Which of 12 crystals of three elements has a density of 6.691 g/cm³, within 0.100 g/cm³? We calculate the density for one candidate at a time, using rev-vdW-DF2 in VASP.

The table below gives the known mean atomic mass of every candidate.

| candidate | mean atomic mass (u) |
|---|---|
| Pt2SeS3 (P3m1) | 94.2 |
| Ti2WS6 (P-6m2) | 52.4 |
| CuAs2O4 (P4_2/mbc) | 39.6 |
| MnSiCl6 (R3) | 37.0 |
| Pb2TeSe (Pmc2_1) | 155.2 |
| WGeSe4 (P2/m) | 95.4 |
| CdCoO2 (P4/mmm) | 50.8 |
| HfSnO3 (R-3) | 69.0 |
| GaSBr (Pmmn) | 60.6 |
| CoPbH3 (Cmcm) | 53.8 |
| As2PCl (P3m1) | 54.1 |
| HfWSe4 (P3m1) | 113.0 |

For crystals of three elements, earlier results show that the mean atomic mass and the density mostly rise together. So a higher mean atomic mass points to a higher density. I chose candidates with this in mind.

For As2PCl, the first candidate, we get 4.245 g/cm³.

That value is too low. We move to a higher mean atomic mass and take Pt2SeS3, whose mean atomic mass is 94.2 u. The result is 7.894 g/cm³.

From the last two results, a straight line suggests a mean atomic mass near 81.0 u. We take HfSnO3, whose mean atomic mass is 69.0 u. The result is 6.649 g/cm³.

It meets the target within the tolerance. The search needed three runs to find this crystal.